Finding the biaxial strain in the (001) plane that gives Ge3SnTe4 (Pm) a chosen volume per atom

Sought: the biaxial strain in the (001) plane at which Ge3SnTe4 (Pm) has a volume per atom of 30.5 Å³, within 0.1 Å³. Calculations with rev-vdW-DF2 in VASP. Calculations can be run at 0, +1, +2 and +3 % and at no other settings.

First run at 0 % gives 29.0 Å³. It is known that stretching a crystal usually gives it more volume. With the value too low, this favours +1 %, which gives 29.5 Å³. A straight line through the last two results points to about +3.0 %. The nearest setting, +3 %, gives 30.5 Å³. That matches 30.5 Å³ within tolerance, and the search stops here, after three runs.